Problem: at which biaxial strain in the (001) plane does the density of Cs2KInI6 (Fm-3m) reach 4.239 g/cm³, within 0.020 g/cm³? We answer this with calculations using PBE in SIESTA 5.4.2. The calculations are limited to the settings -2.4, -1.2, 0, +1.2 and +2.4 %.

A first calculation at 0 % yields 4.072 g/cm³. We have a value that is too low. It is known that stretching a crystal usually lowers its density. That points the search toward −2.4 %. With −2.4 % we obtain 4.233 g/cm³. This is within the tolerance. The search ends here.